The task is to pick out, from 8 crystals of three elements, a crystal whose volume per atom is 14.7 Å³ within 0.4 Å³. Candidates are run one after another with PBE in GPAW 26.7.0. Before starting, the mean atomic mass of each crystal is available, as follows.

| candidate | structure | mean atomic mass (u) |
|---|---|---|
| SnSiO4 | I4_1/a | 35.1 |
| SnPbO3 | cubic perovskite | 74.8 |
| Ga4Te3S | Cmmm | 86.7 |
| HgPb2S3 | P-3m1 | 118.5 |
| SiGeO4 | P321 | 27.5 |
| NbBiO4 | Pnna | 61.0 |
| ZrHfSe4 | P2_1/m | 97.6 |
| YPt2Si2 | I4/mmm | 107.0 |

Earlier results for crystals of three elements show that those with a higher mean atomic mass mostly have a larger volume per atom. Used this to choose the next candidate.

Started with HgPb2S3. Its volume per atom comes out at 25.1 Å³.

Since the last result is too high, tried NbBiO4 (a lower mean atomic mass, 61.0 u) and got 14.4 Å³.

This crystal meets the target of 14.7 Å³. Search ended after two runs.